It was to be found which of 12 films with (100) faces reaches a band gap of 1.3 eV, within 0.1 eV. For this, the candidates were calculated one at a time with r2SCAN, using the unnamed plane-wave code. For each candidate the mean nearest-neighbour distance was known beforehand from earlier calculations, as shown in the following table.

| candidate | crystal structure | film | mean nearest-neighbour distance (Å) |
|---|---|---|---|
| YTaO4(100) | P2_1 | 10.2 Å | 2.00 |
| Al2Pt(100) | I4/mcm | 6.1 Å | 2.48 |
| Ga2InAs3(100) | I-4m2 | 4.2 Å | 2.43 |
| SnSiO4(100) | P-42_1m | 4.5 Å | 1.68 |
| RuWN(100) | P4/nmm | 7.0 Å | 2.18 |
| Al2Cu(100) | I4/mcm | 9.1 Å | 2.46 |
| Sc3Al2N5(100) | C2/m | 13.9 Å | 2.03 |
| Ba2ZrO4(100) | I4/mmm | 6.3 Å | 2.24 |
| LiLaTiO4(100) | P4/nmm | 9.4 Å | 2.02 |
| Pb3O4(100) | Pbam | 6.8 Å | 2.21 |
| Ni2SiGe(100) | P2_1 | 4.5 Å | 2.33 |
| Zr2Au(100) | I4/mmm | 6.6 Å | 2.88 |

The candidates were chosen with the help of earlier results for films with (100) faces, in which a larger mean nearest-neighbour distance mostly goes together with a smaller band gap. First, YTaO4(100) was calculated, with a result of 3.5 eV. The result exceeded the target, and Al2Cu(100), whose mean nearest-neighbour distance was 2.46 Å, was chosen for its larger mean nearest-neighbour distance. It gave 0.0 eV. A straight line through the last two results puts the target at a mean nearest-neighbour distance of about 2.29 Å. Of the candidates left, Ni2SiGe(100) comes nearest (2.33 Å), and it gave 0.0 eV. Too low, so the search moved to a smaller mean nearest-neighbour distance, choosing Sc3Al2N5(100) at 2.03 Å. It gave 1.3 eV. This crystal is therefore the one that was looked for, and the search was ended there.